### Finding a crystal with a chosen minimum direct gap among crystals of two elements

The task is to pick from 11 crystals of two elements the one whose minimum direct gap comes within 0.20 eV of 0.97 eV. Calculations with LDA in GPAW are run for one candidate at a time. We start from structures that had already been relaxed with PBE.

The mean atomic mass is already known for every candidate and is listed in the table below.

| candidate | structure | mean atomic mass (u) |
|---|---|---|
| ScN | P6_3/mmc | 29.48 |
| GeO2 | P4_32_12 | 34.88 |
| MgF2 | Imma | 20.77 |
| HfSe2 | I-42d | 112.14 |
| CO2 | P4_32_12 | 14.67 |
| SiC | wurtzite | 20.05 |
| ZnO | wurtzite | 40.69 |
| Si3P4 | P6_3 | 29.74 |
| Cs2O | R-3m | 93.94 |
| AlP | zinc blende | 28.98 |
| Rb2O | R-3m | 62.31 |

Earlier results for crystals of two elements show that mean atomic mass and minimum direct gap mostly move in opposite directions, so that a higher mean atomic mass tends to go with a smaller value of minimum direct gap. We use this to guide the choice among the candidates. Beginning with MgF2, we find 6.27 eV. The value lies above the target, so the next candidate should have a higher mean atomic mass. We take Cs2O, with 93.94 u, and obtain 0.89 eV. So the answer is Cs2O, with 0.89 eV, found after two runs.